For Sr2MnO4 (I4/mmm), the uniaxial stress should come to 2.2 GPa, within 0.5 GPa, and the task is to find the strain along [110] under uniaxial stress that does this. Calculations are made with PBEsol in VASP 6.6.1. The calculations can be set up at -2, -1, +1 and +2 %, and at no other settings.

I start at +2 %, which gives 4.3 GPa. So far the result is too high. It is known that more stretching needs more tensile stress. That points to -1 % as the next setting, and it gives -2.4 GPa. Linearly, the last two runs point to about +1.1 %. The run at +1 %, as close as the settings allow, gives 2.2 GPa. That is close enough to the target of 2.2 GPa, and the search stops after three runs.